The aim was to identify, among 8 crystals of two elements, a crystal whose transverse speed of sound equals 3.52 km/s to within 0.05 km/s. Calculations at the PBEsol level were run with the unnamed plane-wave code for one candidate at a time. The mean atomic mass was available for every candidate in advance and is tabulated below.

```json
[
  {"candidate": "LaSb (rock salt)", "mean atomic mass (u)": 130.34},
  {"candidate": "La2Se3 (P-3m1)", "mean atomic mass (u)": 102.95},
  {"candidate": "Si3Sn (C2/m)", "mean atomic mass (u)": 50.74},
  {"candidate": "LiPt7 (Fm-3m)", "mean atomic mass (u)": 171.56},
  {"candidate": "NbMo3 (Immm)", "mean atomic mass (u)": 95.19},
  {"candidate": "TaW3 (P4_2/mmc)", "mean atomic mass (u)": 183.12},
  {"candidate": "AlRh (NiAs type)", "mean atomic mass (u)": 64.95},
  {"candidate": "Ta3Mo2 (R-3m)", "mean atomic mass (u)": 146.95}
]
```

Earlier results for crystals of two elements show that those with a higher mean atomic mass mostly have a lower transverse speed of sound. This is used to guide the choice of candidates. For Ta3Mo2, calculated first, the result was 2.45 km/s. Since the last result was too low, a candidate with a lower mean atomic mass was taken. For AlRh (64.95 u), 3.11 km/s was obtained. The value falls short of the target. Accordingly, Si3Sn, whose mean atomic mass is lower at 50.74 u, was calculated next and yielded 3.61 km/s. The search was ended without a match. From the results obtained so far and the rule by which the search was guided, the mean atomic mass of the wanted crystal is expected to lie between 50.74 u and 64.95 u, but none of the untried candidates falls in that interval. The closest result was obtained for Si3Sn, with 3.61 km/s.